Which of 9 crystals of space group P-4m2 that contain chlorine had a formation energy of -2.21 eV/atom, within 0.05 eV/atom? We calculated one candidate after another with PET-OMAD-S in UPET 0.3.1.

The volume per atom of each candidate was known from earlier calculations:

| candidate | volume per atom (Å³) |
|---|---|
| Rb2Ge2Br3Cl3 | 30.04 |
| Tl2Ge2Br3Cl3 | 29.10 |
| Cs2Pb2Br3Cl3 | 38.05 |
| Cs2Ge2Br3Cl3 | 30.57 |
| Ca6As2Br3Cl3 | 27.49 |
| K2Ge2Br3Cl3 | 29.71 |
| Cs2Sr2Br3Cl3 | 38.20 |
| Pt2NCl | 14.99 |
| Cs2Sn2Br3Cl3 | 35.84 |

In earlier results for crystals of space group P-4m2 that contain chlorine, the formation energy was mostly lower when the volume per atom was larger. The candidates were chosen with this in mind.

The first candidate was Cs2Sn2Br3Cl3, with a formation energy of -1.40 eV/atom. To bring the value down, we picked Cs2Sr2Br3Cl3, with a larger volume per atom of 38.20 Å³, and obtained -2.21 eV/atom. This was the crystal being looked for, and the search ended there.